Target: a mean nearest-neighbour distance of 2.12 Å, within 0.05 Å. Candidates: 9 crystals of three elements. Method: SevenNet-l3i5 in SevenNet, one candidate per run.

The mean atomic mass of every candidate is already known and is listed below.

```
candidate  structure  mean atomic mass (u)
Sr2AsF        P4/mmm                 67.29
B3AsO6            C2                 20.33
SrCu2As2       P-3m1                 72.91
RbAgI2         P-3m1                111.78
FeSbS         P2_1/c                 69.89
HfTi4N5         C2/m                 44.00
Si4Ge3Sn        Pmm2                 56.12
Cs2RbCl3      I4/mmm                 76.27
AlIn2Sb3       P-3m1                103.65
```

Among crystals of three elements, a higher mean atomic mass has mostly gone with a larger mean nearest-neighbour distance in earlier results. The search uses this as a guide.

For Sr2AsF, the first candidate, the mean nearest-neighbour distance is 2.72 Å.

Since the value is above the target, the search moves to a lower mean atomic mass. HfTi4N5, at 44.00 u, yields 2.11 Å.

This crystal is the one sought, and the search stops after two runs.